Finding a crystal with a target Debye temperature among crystals of two elements

The task: find, among 13 crystals of two elements, a crystal whose Debye temperature comes within 8.0 K of 623.3 K. The unnamed code computes one candidate after the other with HSE06.

The following table collects the mean nearest-neighbour distance of each candidate, as known from earlier calculations.

```
candidate	structure	mean nearest-neighbour distance (Å)
InNi3	I4/mmm	2.57
In2Rh	P4/mmm	2.74
Cu7Ge	Fm-3m	2.59
Ir3Ge	I4/mcm	2.51
Ti2In	P6_3/mmc	2.76
TiCu2	P6/mmm	2.48
TaCu2	P6/mmm	2.51
ZrSn2	Cmcm	2.96
Ni2Mo	Immm	2.51
In2Pd	antifluorite	2.77
InMo3	P4/mmm	2.72
NbO2	I4_1/amd	2.00
TiPd7	Fm-3m	2.76
```

In earlier results for crystals of two elements, candidates whose mean nearest-neighbour distance is larger mostly have a Debye temperature that is lower. This guides which one the search tries.

For TiPd7, the first candidate, the calculation returns 331.2 K. To raise the value, we try NbO2, with a mean nearest-neighbour distance of 2.00 Å, which is smaller. It returns 623.8 K. This is the crystal the search is after, found after two runs.